For Ta3Si5 (P4/mmm), a volume per atom of 14.17 Å³ is wanted, within 0.06 Å³. The pressure that gives it is found from r2SCAN calculations in VASP. The runs are limited to 0, 5, 10 and 15 GPa.

First, 0 GPa is tried. It gives 14.93 Å³.

The present value is too high. The side to search is set by a known relation: pressure lowers the volume per atom. Accordingly 10 GPa is used. It yields 14.15 Å³.

This is within the tolerance, and the search ends.